## Reaching a wanted lattice parameter a in Sc2TaNbSe6 (R3) by adjusting the pressure

The question for Sc2TaNbSe6 (R3) is this: at which pressure does its lattice parameter a come to 6.254 Å, within 0.003 Å? Calculations with PBE in VASP 6.6.1 will tell us. Here the choice is limited: a run can be performed at 0, 0.5, 1 and 2 GPa, and at no other setting.

The first run, at 0 GPa, gives 6.321 Å. To correct a value that is too high, we use the fact that pressure usually shortens the lattice parameters. It points to 0.5 GPa as the next setting, for which we find 6.303 Å. By a linear estimate from the last two runs, the target should lie at about 1.86 GPa. The run at 2 GPa, the nearest setting available, gives 6.255 Å. With 6.255 Å at 2 GPa, the target of 6.254 Å is reached, and the search ends after three runs.